We determine the biaxial strain in the (0001) plane for which the minimum direct gap of AlBN2 (P3m1) equals 5.81 eV within 0.02 eV, and we do so by running SCAN calculations in VASP. Our runs are limited to the settings -2.4, -1.6, -0.8 and 0 %.

We begin with a run at −2.4 %, which gives 5.90 eV. I start at one end of the range, and the result is too high. This leaves settings on one side only. With −0.8 %, the value becomes 5.78 eV.

The target lies between the results at −2.4 % and −0.8 %, so we run next at −1.6 %, between the two. This gives 5.86 eV. The target of 5.81 eV lies between the results for −1.6 % and −0.8 %, two neighbouring settings, but neither result falls within the tolerance. The closest is −0.8 %, with 5.78 eV. A straight line between the two results reaches the target at about −1.10 %.